The aim was to find the biaxial strain in the (0001) plane for which MgBi (WC type) has a Fermi velocity of 10.236 ×10⁵ m/s, to a tolerance of 0.030 ×10⁵ m/s. Calculations were carried out with PBEsol in VASP. Runs are available at -2, -1, 0, +1 and +2 % and at no other settings.

An initial calculation at 0 % returned 10.138 ×10⁵ m/s.
With the value too low and only one run available, the direction was uncertain, so a second calculation was carried out at -2 %. It gave 10.629 ×10⁵ m/s.
The results at -2 % and 0 % bracket the target. A run at the intermediate setting -1 % yielded 10.312 ×10⁵ m/s.
Although the target of 10.236 ×10⁵ m/s is bracketed by the results for -1 % and 0 %, two neighbouring settings, neither lies within the tolerance, so the search stops without a match. The closest result is 10.312 ×10⁵ m/s, obtained with -1 %. Interpolating linearly, the target would be reached at roughly -0.6 %.